For NbC (rock salt), we look for the strain along [001] under uniaxial stress that brings the volume per atom to 10.99 Å³, allowing a tolerance of 0.01 Å³. Each run is an LDA calculation in SIESTA. Calculations can be run only at the settings -0.75, 0, +0.75 and +1.5 %.

At 0 %, the first calculation yields 10.93 Å³. The result is too low. Physics helps with the next choice here: stretching a crystal usually gives it more volume. Following this, we move to +1.5 %, which gives 11.05 Å³. Fitting a straight line to the last two points, we expect the target at roughly +0.75 %. The closest available choice, +0.75 %, yields 10.99 Å³. This value is close enough to the target, so the search is finished.